We want the biaxial strain in the (0001) plane at which Li6BiSb (R-3m) has a volume per atom of 18.273 Å³, to within 0.030 Å³, and we find it with PBE calculations in CP2K 2026.2. The possible settings are -0.5, 0, +0.5 and +1 %. Runs at other values are not an option.

We start at 0 % and get 18.435 Å³. Physics gives a clear hint here, since stretching a crystal usually gives it more volume. As the value so far is too high, the next step is -0.5 %, which yields 18.256 Å³.

With this result inside the tolerance, the search is complete after two runs. If we interpolate between the runs, exactly 18.273 Å³ falls at about -0.453 %.